## Search among crystals of three elements for a target effective electron mass

Target: an effective electron mass of 0.499 mₑ, within 0.030 mₑ. Candidates: 14 crystals of three elements. Method: TASK in GPAW, one candidate per run. The crystal structures had been relaxed with HSE06 before these calculations. Values of minimum direct gap for each candidate, from earlier calculations, are listed below.

| candidate | structure | minimum direct gap (eV) |
|---|---|---|
| GaInS2 | R3m | 1.869 |
| Sr3CaO4 | Pm-3m | 4.953 |
| Sr3PbO4 | Pm-3m | 2.470 |
| YInS2 | R3m | 2.899 |
| GaCuTe2 | I-42d | 1.081 |
| CdSiP2 | I-42d | 2.112 |
| GaAuS2 | I-42d | 0.950 |
| ScCuS2 | R-3m | 2.455 |
| NbTlO4 | P2/c | 3.239 |
| BaSr3O4 | Pm-3m | 3.967 |
| LiAsSe2 | R3m | 1.735 |
| AlCuSe2 | I-42d | 2.239 |
| SrCaO2 | R-3m | 5.253 |
| NbBiO4 | P2/c | 2.943 |

In earlier results for crystals of three elements, minimum direct gap and effective electron mass mostly increase together. Candidates are chosen accordingly. Starting with Sr3CaO4, the result is 0.562 mₑ. The result exceeds the target. The next candidate has a smaller minimum direct gap: BaSr3O4 (3.967 eV), which gives 0.516 mₑ. With this result the target of 0.499 mₑ is met. This is the crystal sought.